At what number of layers does SnSe2 (CdI2 type) reach an ionisation energy of 6.103 eV, to within 0.010 eV? To find out, we run LDA calculations in CP2K 2026.2 at several settings. The set of settings that can be run is fixed to 1, 2, 3 and 4 layers.

We start at 2 layers and get 6.072 eV.

We are below the target, but one run does not give us a slope. At 3 layers, the next run gives 5.942 eV.

The last step went the wrong way, so we turn around and try 1 layer, on the other side. It gives 6.104 eV.

The result falls within the tolerance, which completes the search.

Every run so far appears in the table below, in the order in which it was made.

<table>
<tr><th>layers</th><th>ionisation energy (eV)</th></tr>
<tr><td>2</td><td>6.072</td></tr>
<tr><td>3</td><td>5.942</td></tr>
<tr><td>1</td><td>6.104</td></tr>
</table>